We look for the thickness of a film with (10-10) faces at which MgO (P6_3/mmc) has a minimum direct gap of 4.55 eV, within 0.01 eV, and run HSE06 calculations in VASP 6.6.1 to find it. Before these calculations, we relax all crystal structures with PBE. For this question, the data set offers runs at 9.1, 12.2, 15.2 and 18.3 Å and nowhere else.

The search begins at 12.2 Å, which gives 4.49 eV.

Too low, but one run leaves the direction unknown. We therefore run at 9.1 Å, which yields 4.45 eV.

The direction is wrong. A run on the opposite side, at 18.3 Å, gives 4.54 eV.

With this result inside the tolerance, the search is complete.